Substitution energy across silver-doped crystals

There are 8 silver-doped crystals to choose from. We want one whose substitution energy is 4.9 eV, to within 0.2 eV. The substitution energy is calculated for each candidate in turn, with the unnamed code at the r2SCAN level.

Earlier calculations cover the distance to the site's neighbours of each candidate. The values are collected in this table.

| candidate | crystal structure | defect | mean distance to neighbours (Å) |
|---|---|---|---|
| CaCdC2O6 | R-3 | Ag-doped, cell of 40 atoms | 2.34 |
| CuPt | R-3m | Ag-doped, cell of 32 atoms | 2.70 |
| FeCo | CsCl type | Ag-doped, cell of 32 atoms | 2.56 |
| MgZn2O3 | P3m1 | Ag-doped, cell of 48 atoms | 2.20 |
| Ge3SnTe3Se | Pm | Ag-doped, cell of 32 atoms | 3.09 |
| BaPtSi3 | I4mm | Ag-doped, cell of 25 atoms | 2.65 |
| MoN | P6_3mc | Ag-doped, cell of 32 atoms | 2.32 |
| ZrN | rock salt | Ag-doped, cell of 54 atoms | 2.42 |

In earlier results for silver-doped crystals, candidates whose distance to the site's neighbours is larger mostly have a substitution energy that is lower. We rely on this when choosing.

1. The first candidate is Ag-doped BaPtSi3. Its substitution energy comes out as 2.1 eV.
2. The value falls short. Ag-doped CaCdC2O6 has a smaller distance to the site's neighbours, namely 2.34 Å. We calculate it and get 7.9 eV.
3. The last two results suggest, by a straight line, a distance to the site's neighbours of about 2.50 Å. Among those left, Ag-doped FeCo is nearest with 2.56 Å. It yields 1.8 eV.
4. A straight line through the last two results puts the target at a distance to the site's neighbours of about 2.45 Å. Of the remaining candidates, Ag-doped ZrN comes nearest (2.42 Å). It gives 5.0 eV.

The result is close enough to the target. So this crystal is the one we wanted.